# Selecting from crystals of two elements by their band gaps

Which of 13 crystals of two elements has a band gap of 1.93 eV, within 0.20 eV? To find out, the band gap is calculated with PBE+D4 in VASP 6.6.1 for one candidate at a time. The crystal structures had been relaxed beforehand with PBE. Each candidate's mean atomic mass is known beforehand and appears in the table below.

```
candidate,structure,mean atomic mass (u)
GaN,wurtzite,41.87
La2O3,P-3m1,65.16
CdCu2,P6_3/mmc,79.83
Au3Bi,Pmmn,199.97
Bi2Se3,Pnma,130.97
BaSe,rock salt,108.15
AlCu3,Pmmn,54.41
CdS,wurtzite,72.23
BeSe,zinc blende,43.99
Si3N4,P6_3/m,20.04
SrSi2,I4_1/amd,47.93
AlP,zinc blende,28.98
KCl,CsCl type,37.27
```

Among crystals of two elements, a higher mean atomic mass has mostly gone together with a smaller band gap in earlier results, and the search makes use of this.

We begin with La2O3, which gives 3.85 eV.

The result lies above the target. The next candidate therefore has a higher mean atomic mass, namely Bi2Se3 at 130.97 u, and gives 0.95 eV.

Drawing a straight line through the last two points, one expects the target at a mean atomic mass of roughly 108.73 u. The nearest remaining crystal is BaSe, with 108.15 u, which yields 2.03 eV.

Since this falls within the tolerance, the search is complete and this crystal is the answer.